**Finding the pressure that gives LaNb2AgO7 (I-4m2) a chosen lattice parameter a**

The question here is at which pressure the lattice parameter a of LaNb2AgO7 (I-4m2) reaches 3.839 Å, to within 0.003 Å. We answer it with PET-MAD-S 1.6 calculations in UPET 0.3.1. The calculations can only be run at the following settings: 0, 2.5, 5, 7.5 and 10 GPa.

Our first calculation is at 0 GPa. The result is 3.891 Å. The result so far is too high. Since pressure usually shortens the lattice parameters, the next setting should lie on the side that corrects this, so we ran 5 GPa, which gave 3.861 Å.

A linear estimate from the last two runs puts the target at roughly 8.7 GPa. The nearest setting available is 7.5 GPa, and the run there yields 3.848 Å. A straight line through the last two runs reaches the target at about 9.2 GPa. The nearest available setting is 10 GPa, which gives 3.838 Å. The value is within the tolerance, which completes the search after four runs.